Calculations with PBEsol in Quantum ESPRESSO are carried out at several settings of biaxial strain in the (0001) plane in order to determine where the volume per atom of Zn2TeS (P3m1) reaches 24.41 Å³, within 0.05 Å³. Calculations are available only at the following settings: 0, +1, +2 and +3 %.

At 0 %, the starting point, the calculation returns 23.43 Å³.

The present value is too low. As stretching a crystal usually gives it more volume, the appropriate next setting is +1 %. The calculation at this setting gives 23.77 Å³.

A linear estimate based on the last two results places the target near +2.9 %. The run is made at the closest available setting, +3 %, and yields 24.43 Å³.

As this lies within the tolerance, the search terminates here.